Progress report: searching single layers for a given electron affinity

I have 15 single layers to choose from, and I want one with an electron affinity of 6.365 eV within 0.080 eV. I compute the electron affinity for one candidate at a time, with optB86b-vdW in VASP 6.6.1. All structures were relaxed beforehand with PBE+D3(BJ), and I kept them fixed for the calculations reported here. Before choosing, I collected the band gap of each candidate from earlier calculations, as shown in the following table.

```
candidate	band gap (eV)
InS	1.9
YCl3	5.0
ZrSnS4	0.2
GaSe	2.0
BiAsTe2Se	0.7
MgAu2SiS4	1.9
ZnWO4	3.5
CaH2O2	3.4
ZrSe3	0.3
MoS2	1.8
HfS3	1.0
NaGeI3	2.8
MgCdCl4	4.2
MoSeS	1.7
ZrHfSe2S2	0.4
```

For single layers, the electron affinity is mostly smaller where the band gap is larger, according to earlier results. This guided my choice.

The first candidate is BiAsTe2Se, with an electron affinity of 4.554 eV. The value is too low. So the next pick is ZrSnS4, whose band gap is smaller, at 0.2 eV. It gives 6.399 eV. This crystal is the one that matches the target of 6.365 eV, so the search is complete.